# Locating a target minimum direct gap among crystals of three elements

The task is to pick, from 8 crystals of three elements, a crystal with a minimum direct gap of 0.5 eV within 0.1 eV. We calculate the minimum direct gap with HSE06 in PySCF, one candidate at a time. These calculations start from structures previously relaxed with LDA. The candidates and their known mean atomic mass are these:

```
candidate,structure,mean atomic mass (u)
Al3SbP2,P3m1,44.11
BaHI,P4/nmm,88.41
HgCdTe2,P3m1,142.05
CdZnS2,P-4m2,60.48
SnPbTe2,R-3m,145.28
AgAuS,Cmcm,112.30
CuSbBr4,P2/m,84.15
CuSbCl4,P2/m,54.52
```

For crystals of three elements, a higher mean atomic mass mostly goes with a smaller minimum direct gap, as earlier results show. We use this to choose among the candidates.

1. The search opens with CuSbCl4, whose minimum direct gap is 1.8 eV.
2. Being above the target, this points to a higher mean atomic mass, so we try BaHI at 88.41 u. It yields 3.8 eV.
3. Against expectation, BaHI moved away from the target, a reminder that the mean atomic mass is only a rough guide. Being above the target, this points to a higher mean atomic mass, so we try HgCdTe2 at 142.05 u. It yields 0.5 eV.

This is the crystal that was sought, so the search ends here.